This section describes a search for the pressure that brings the band gap of MgGeSn4O6 (P4mm) to 0.512 eV, with a tolerance of 0.030 eV. All runs use rev-vdW-DF2 in Quantum ESPRESSO 7.5. Only the settings 0, 1.5, 3 and 4.5 GPa are available for runs.

The initial setting is 0 GPa, for which the calculation gives 0.725 eV.

Because the first run was placed at the end of the available range and its value was too high, the search is restricted to the settings on one side. The next run uses 1.5 GPa, and 0.502 eV is obtained.

The search therefore ends, the target of 0.512 eV having been reached within the tolerance after two runs.